# Setting the minimum direct gap of LiInTe2 (I-42d) through control of biaxial strain in the (001) plane

The question addressed here is at which biaxial strain in the (001) plane the minimum direct gap of LiInTe2 (I-42d) equals 1.348 eV to within 0.005 eV. Calculations with PBE in VASP are used to answer it. The available runs are restricted to the settings 0, +1.5, +3 and +4.5 %.

Starting at 0 %, the calculation returns 1.386 eV.

Because the initial run was made at the extreme setting and its value was too high, the search could continue in one direction only. At +1.5 % the value is 1.351 eV. This lies within the tolerance, and the search is complete after two runs.